## Selecting from crystals that contain antimony by band gap

We have 11 crystals that contain antimony and want one with a band gap of 0.760 eV, give or take 0.100 eV. The band gap is calculated with HSE06@PBE, using GPAW, for one crystal at a time. The structures used here had already been relaxed with another method, r2SCAN. Here are the candidates together with their known mean atomic mass.

| candidate | structure | mean atomic mass (u) |
|---|---|---|
| K3SbCl6 | Fm-3m | 45 |
| Al8In2SbAs4P5 | Cm | 51 |
| Ga4SbAsP2 | Cm | 67 |
| Mg2Sb2O7 | C2/m | 37 |
| Al3GaIn2Sb5As | Cm | 89 |
| AlGa2Sb3 | Imm2 | 89 |
| Al5InSbAs5 | Pm | 62 |
| K3Sb | Fm-3m | 60 |
| Li2AgSbBr6 | Fm-3m | 72 |
| Rb2AgSbBr6 | Fm-3m | 88 |
| NaSbN2 | R-3m | 43 |

The search is guided by a trend seen in earlier results for crystals that contain antimony, where a higher mean atomic mass mostly goes with a smaller band gap. We start with NaSbN2. Its band gap is 2.773 eV. Since we are above the target, we move to a higher mean atomic mass. The candidate is Li2AgSbBr6 (72 u), and it gives 1.507 eV. That is too high, so we turn to a crystal with a higher mean atomic mass: Rb2AgSbBr6, with 88 u. It gives 1.564 eV. This is a reminder that mean atomic mass is only a guide. The result for Rb2AgSbBr6 went the wrong way, and the search goes on. Since we are above the target, we move to a higher mean atomic mass. The candidate is Al3GaIn2Sb5As (89 u), and it gives 0.829 eV. That is within the tolerance, so this crystal is the one we wanted.